**Tuning the density of GaCuSe2 (P4/mmm) by share of Se replaced by S**

This brief looks for the share of Se replaced by S at which GaCuSe2 (P4/mmm) has a density of 5.4 g/cm³, to within 0.1 g/cm³. The calculations use SevenNet-0 and are run with SevenNet 0.13.0. For reference, the available settings are 0, 25, 50, 75 and 100 %, and no others.

A first run is made at 25 %. The result is 6.1 g/cm³. With the value too high and only one point so far, we add a run at 0 %, which gives 6.4 g/cm³. A linear estimate based on the two most recent runs points to about 83 %. Running at the nearest setting, 75 %, gives 5.4 g/cm³. That is close enough to the target of 5.4 g/cm³, and the search stops here.

All runs described so far appear in the following table, in the order they were carried out.

```
share replaced (%),density (g/cm³)
25,6.1
0,6.4
75,5.4
```